Screening films that contain zinc by work function

Goal: a work function of 4.65 eV, within 0.09 eV, among 11 films that contain zinc. Candidates are calculated singly with PBE in GPAW 26.7.0.

Previous calculations supply the mean nearest-neighbour distance for all candidates. They are collected in the following table.

| candidate | crystal structure | film | mean nearest-neighbour distance (Å) |
|---|---|---|---|
| MgZn2CdO4(010) | Amm2 | 12.0 Å | 1.96 |
| ZnGeAsP(11-20) | R3m | 6.0 Å | 2.38 |
| SrZnPdSi2(100) | I-4m2 | 4.3 Å | 2.53 |
| BaZn2(001) | Imma | 4.1 Å | 2.86 |
| ZnCu2(100) | C2/m | 7.9 Å | 2.52 |
| ZnInNiSb(11-20) | P3m1 | 8.5 Å | 2.55 |
| Li3ZnSn(11-20) | R3m | 6.8 Å | 2.72 |
| Zn3Cd2Ag(11-20) | – | 9 Å, Ag at the surface | 2.68 |
| ZnRhIrGe(110) | F-43m | 6.5 Å | 2.58 |
| KZn2Ga2(100) | P4/nmm | 6.7 Å | 2.75 |
| Sc3Zn2Ag4(001) | – | 14 Å, Zn at the surface | 2.91 |

Earlier results for films that contain zinc show that those with a larger mean nearest-neighbour distance mostly have a smaller work function. This guides the choice of the next candidate.

We start with ZnRhIrGe(110) and obtain 4.87 eV. Above the target: the next choice is Li3ZnSn(11-20), with a larger mean nearest-neighbour distance of 2.72 Å, giving 3.86 eV. The result is too low. With a smaller mean nearest-neighbour distance of 2.68 Å, Zn3Cd2Ag(11-20) is next and gives 3.89 eV. Outcome of the search: no crystal found. The guiding rule, applied to the data collected, narrows the mean nearest-neighbour distance of the wanted crystal to the range from 2.58 Å to 2.68 Å. No candidate left untried has a mean nearest-neighbour distance inside it. Closest so far: ZnRhIrGe(110), at 4.87 eV.